Question for this entry: at which shear strain between [110] and [001] does the minimum direct gap of CdTe (zinc blende) come to 0.600 eV (within 0.006 eV)? I answer it with PBEsol runs in FLEUR. Runs are possible at 0, +1.5, +3 and +4.5 % and at no other setting.

First setting tried: 0 %. Result: 0.642 eV. My starting point was already at the end of the range, and the result there was too high. That leaves only one direction to go, so the next run was +1.5 %, which gave 0.603 eV. That matches 0.600 eV within tolerance. Done.